**Control of mean nearest-neighbour distance in Mg2Pb (antifluorite) by pressure**

This section searches for the pressure that gives Mg2Pb (antifluorite) a mean nearest-neighbour distance of 2.84 Å, with a tolerance of 0.01 Å. All runs use r2SCAN, as implemented in VASP 6.6.1. Calculations are available only at 0, 2, 4 and 6 GPa.

We start at 0 GPa, which gives 2.95 Å. The value so far is too high. Since pressure usually brings the atoms closer together, the next setting is 2 GPa, which gives 2.91 Å. A linear estimate from the last two runs places the target near 5.5 GPa. The closest setting that can be run is 6 GPa, and it gives 2.85 Å. With this result inside the tolerance, the search is complete after three runs.